The task is to find, among 8 tin-doped crystals, one with a substitution energy of 1.541 eV within 0.200 eV. Each candidate is calculated in turn with PBEsol in VASP 6.6.1.

Known distances to the site's neighbours of the candidates, from earlier calculations, are listed below.

```
candidate    crystal structure                      defect  mean distance to neighbours (Å)
SiGe2Pb                    R3m  Sn-doped, cell of 28 atoms                             2.60
Si2CN4                    Aea2  Sn-doped, cell of 28 atoms                             1.88
BN                 zinc blende  Sn-doped, cell of 54 atoms                             1.89
Al2Ga3As2P3                 Cm  Sn-doped, cell of 30 atoms                             2.56
AlInCdO4                   R3m  Sn-doped, cell of 28 atoms                             2.04
Al3GaO6                     R3  Sn-doped, cell of 40 atoms                             2.17
TaC                  rock salt  Sn-doped, cell of 32 atoms                             2.25
AlB2AsP2                  Imm2  Sn-doped, cell of 30 atoms                             2.49
```

To choose the next candidate, use the trend seen earlier for tin-doped crystals: those with a larger distance to the site's neighbours mostly have a lower substitution energy.

Starting with Sn-doped AlB2AsP2, the result is 2.000 eV. That is too high, so a crystal with a larger distance to the site's neighbours comes next: Sn-doped Al2Ga3As2P3, with a distance to the site's neighbours of 2.56 Å. It gives 1.900 eV. The result lies above the target, so Sn-doped SiGe2Pb, whose distance to the site's neighbours is larger at 2.60 Å, is tried. It gives -0.636 eV. Result: no crystal found. From the results so far and the rule that guided the search, the wanted crystal should have a distance to the site's neighbours between 2.56 Å and 2.60 Å, yet none of the untried candidates falls in that range. The closest result was that of Sn-doped Al2Ga3As2P3, with 1.900 eV.